# Finding the biaxial strain in the (001) plane that gives ZnCu2GeTe4 (I-4) a chosen in-plane stress

Using r2SCAN in the unnamed code, we look for the biaxial strain in the (001) plane that brings the in-plane stress of ZnCu2GeTe4 (I-4) to −0.68 GPa, within 0.10 GPa. We can run calculations at -1.6, -0.8, +0.8 and +1.6 % and at no other settings.

Starting at −1.6 %, the result is −1.26 GPa. As more stretching needs more tensile stress, and the result so far is too low, +0.8 % is tried next. It yields 0.54 GPa.

A straight line through the last two runs reaches the target at about −0.83 %. The nearest available setting is −0.8 %, which gives −0.62 GPa. That is within the tolerance, and the search is complete.